The question is at which biaxial strain in the (0001) plane the effective hole mass of AlBN2 (P3m1) reaches 0.950 mₑ, within 0.006 mₑ. Calculations with GLLB-SC in GPAW answer it. The calculations used structures relaxed earlier with r2SCAN. Runs are possible only at the following settings: -3, -1.5, 0, +1.5 and +3 %.

The search starts at 0 %. The result is 0.966 mₑ. The value is too high. A single run cannot show the direction. So a second run is made at -3 %, giving 1.069 mₑ. The target lies the other way. The run at +1.5 % gives 0.936 mₑ. The search ends without a match. The target, 0.950 mₑ, falls between the results for 0 % and +1.5 %. These two settings are adjacent. Neither lies within the tolerance. The best result is 0.936 mₑ, obtained with +1.5 %. Interpolating linearly gives about +0.8 %.